Target: density of 5.297 g/cm³ ± 0.200 g/cm³ among 10 crystals of four elements. Candidates are calculated one by one with PBEsol in VASP 6.6.1. Known mean atomic mass of each candidate:

```
candidate,structure,mean atomic mass (u)
Nb2MoSnO8,Immm,44.0
NbWPC,Pmma,79.9
MnCuTeSe,Cm,81.3
TiTaCo2Si2,Pmn2_1,67.1
CdAg2SiSe4,I-42m,84.0
HfCo6Si3Ge3,P-6m2,64.2
Li4Zn4SbP3,P-43m,42.0
BaCaSn2O6,Pm,51.1
CuAg2PtSn2,Immm,118.6
Sr2GaAsN4,P4mm,47.0
```

For crystals of four elements, earlier results link mean atomic mass and density: where the mean atomic mass is higher, the density is mostly higher as well. This sets the order of the search.

The first candidate is CuAg2PtSn2. Its density comes out as 10.775 g/cm³.

Too high, so a crystal with a lower mean atomic mass is next: HfCo6Si3Ge3 (mean atomic mass 64.2 u). It gives 8.775 g/cm³.

Too high. Nb2MoSnO8, whose mean atomic mass is 44.0 u, is lower in mean atomic mass and gives 6.199 g/cm³.

Above target. Next is Li4Zn4SbP3, with a lower mean atomic mass of 42.0 u: 4.207 g/cm³.

After four runs, no crystal was found. The search rule and the results point to a mean atomic mass from 42.0 u to 44.0 u. No remaining candidate lies in that window. Closest so far: Nb2MoSnO8, with 6.199 g/cm³.